Which of 12 crystals that contain tellurium has a band gap of 0.623 eV, within 0.100 eV? The band gap is calculated for one candidate at a time with r2SCAN in the unnamed code. Before the search starts, the mean nearest-neighbour distance of the candidates is already available from earlier calculations. The values are collected here.

| candidate | mean nearest-neighbour distance (Å) |
|---|---|
| K3NaTeSeO8 (P3m1) | 1.97 |
| Sr2NiTeO6 (I4/m) | 2.07 |
| Ca2ZnTe3 (P6_322) | 3.09 |
| Ni3Sn2Te2 (R-3m) | 2.58 |
| RuTeSe (Pmn2_1) | 2.52 |
| Zn4CdTe4Se (R-3m) | 2.83 |
| Na4MgTe2Cl2 (I4/mmm) | 2.77 |
| NaSc2CuTe4 (P4/mmm) | 2.92 |
| Sn5PbTe6 (C2/m) | 3.18 |
| MgTeH2O5 (C2/c) | 1.56 |
| Ga2CuAgTe2SeS (P1) | 2.43 |
| CdHgTeS (P4/mmm) | 2.88 |

For crystals that contain tellurium, earlier results suggest that the mean nearest-neighbour distance and the band gap mostly move in opposite directions. Candidates with a larger mean nearest-neighbour distance are therefore expected to have a smaller band gap.

We start with Ni3Sn2Te2. Its band gap comes out as 0.000 eV. The value is too low. We move to a smaller mean nearest-neighbour distance and take Ga2CuAgTe2SeS (2.43 Å), which gives 0.678 eV. With this the search is complete. This crystal meets the target of 0.623 eV within the tolerance.